The aim is to find, among 11 crystals that contain gallium, one with a transverse speed of sound of 4.2 km/s (tolerance 0.1 km/s). Each candidate is calculated in turn with LDA in VASP 6.6.1. Known mean nearest-neighbour distances from earlier calculations, per candidate:

```
candidate,structure,mean nearest-neighbour distance (Å)
GaBi,zinc blende,2.71
Ga3SbAs2,P3m1,2.46
GaAs,zinc blende,2.43
AlGaIn2SbAs3,Pm,2.52
GaSb,zinc blende,2.62
AlGaAu2O4,R-3m,1.98
GaBiO3,R3c,2.00
Al5GaN6,P31m,1.88
GaP,zinc blende,2.34
GaN,zinc blende,1.93
AlGa3P2N2,Cmm2,2.05
```

Earlier results for crystals that contain gallium show that those with a larger mean nearest-neighbour distance mostly have a lower transverse speed of sound. That guides the choice here.

Starting with GaP, the transverse speed of sound comes out as 3.6 km/s. That is below target. Next is AlGa3P2N2, with a smaller mean nearest-neighbour distance of 2.05 Å. Result: 3.9 km/s. Since the value is too low, a smaller mean nearest-neighbour distance is needed. AlGaAu2O4, with 1.98 Å, gives 2.6 km/s. The rule of thumb fails for AlGaAu2O4: its result is further from the target, so mean nearest-neighbour distance is not all that counts. Since the value is too low, a smaller mean nearest-neighbour distance is needed. Al5GaN6, with 1.88 Å, gives 5.6 km/s. A straight line through the last two results puts the target at a mean nearest-neighbour distance of about 1.93 Å. The closest remaining candidate is GaN (1.93 Å), which gives 4.2 km/s. That is close enough to 4.2 km/s to be within the tolerance, so this crystal is the one sought.